Goal: find the strain along [1-100] under uniaxial stress that brings the minimum direct gap of GaIn3Te2Se2 (P3m1) to 0.391 eV, give or take 0.010 eV. Method: PBE+D3(BJ), code: GPAW 26.7.0. Only -4.5, -3, -1.5 and 0 % are available as settings for a run.

Our first setting is 0 %. It gives 0.164 eV. Because the first run already used an extreme setting and its value was too low, the search can only move in one direction. We tried −1.5 % next, which gives 0.257 eV.

From the last two runs, a straight line predicts the target at roughly −3.7 %. The nearest setting on offer is −3 %. It yields 0.336 eV. The linear estimate from the two latest results is about −4.0 %. At −4.5 %, the nearest available setting, the result is 0.398 eV. This is close enough to the target of 0.391 eV, and the search stops after four runs.